Tuning the density of Al4Se3S (P3m1) by biaxial strain in the (0001) plane

Question: at which biaxial strain in the (0001) plane does the density of Al4Se3S (P3m1) reach 3.234 g/cm³, within 0.010 g/cm³? Calculations with PBE+D3(BJ) in VASP answer it. The calculations can be done at -3, -1.5, 0, +1.5 and +3 % and at no other setting.

The first run is at 0 %. It gives 3.303 g/cm³.

Because stretching a crystal usually lowers its density and the current value is too high, the next setting to try is +3 %. This yields 3.167 g/cm³.

The last two runs define a straight line. It hits the target near +1.5 %. The run at +1.5 %, the nearest setting, gives 3.233 g/cm³.

The result is close enough to the target 3.234 g/cm³. No further run is needed.